At what biaxial strain in the (001) plane does the volume per atom of InP (zinc blende) come to 26.849 Å³, within 0.020 Å³? To find out, calculations were run with GFN1-xTB in tblite 0.8.0. Calculations are available only at the settings -0.5, 0, +0.5 and +1 %.

A first calculation at 0 % gives a value of 26.662 Å³. At this stage the value was too low. It is known that stretching a crystal usually gives it more volume. The search therefore turned to +0.5 %, and the result was 26.761 Å³. A straight line fitted to the previous two runs crosses the target at about +0.94 %. The next calculation uses the closest available setting, +1 %, and yields 26.861 Å³. This is close enough to the target of 26.849 Å³, and the search stops.